We search 12 films that contain selenium for one whose ionisation energy equals 4.8 eV within 0.1 eV. Each candidate in turn gets a calculation with PBEsol in VASP.

The following table collects the mean nearest-neighbour distance of the candidates, as earlier calculations give it.

| candidate | crystal structure | film | mean nearest-neighbour distance (Å) |
|---|---|---|---|
| Te3Se2O10(001) | – | 9 Å, Se at the surface | 1.8012 |
| Bi2Sb2Te5Se(010) | Cm | 4.3 Å | 2.7609 |
| RuSe2(001) | Pa-3 | 12.0 Å | 2.4051 |
| Cd5SeS4(100) | Imm2 | 6.2 Å | 2.4873 |
| CaPbTeSe(11-20) | – | 9 Å, Se at the surface | 2.9291 |
| AlCuSe2(110) | I-42d | 5.9 Å | 2.3578 |
| MgCd2Te2Se(010) | Cm | 9.0 Å | 2.6405 |
| Bi3SbTe5Se(010) | Cm | 8.6 Å | 2.8142 |
| Pb3Te2Se(10-10) | P-3m1 | 15.5 Å | 3.0161 |
| MgCdSe2(11-20) | R-3m | 3.9 Å | 2.5332 |
| Bi2Se3(100) | Pnma | 11.7 Å | 2.7687 |
| PdPtSe4(001) | P2_1/c | 5.9 Å | 2.3756 |

Earlier results for films that contain selenium show that those with a larger mean nearest-neighbour distance mostly have a lower ionisation energy, and this guides the choice of the next candidate.

Starting with Te3Se2O10(001), we find an ionisation energy of 6.1 eV. This is too high, so the next candidate has a larger mean nearest-neighbour distance: MgCd2Te2Se(010), with 2.6405 Å. It gives 5.7 eV. The result lies above the target. We therefore turn to Pb3Te2Se(10-10), whose mean nearest-neighbour distance of 3.0161 Å is larger, and obtain 4.6 eV. Joining the last two results by a straight line, we expect the target at a mean nearest-neighbour distance of about 2.9478 Å. CaPbTeSe(11-20), at 2.9291 Å, lies nearest and gives 4.6 eV. A smaller mean nearest-neighbour distance should raise the value, so we try Bi3SbTe5Se(010) (2.8142 Å) and find 4.8 eV. With this result, the search has found the crystal it needs.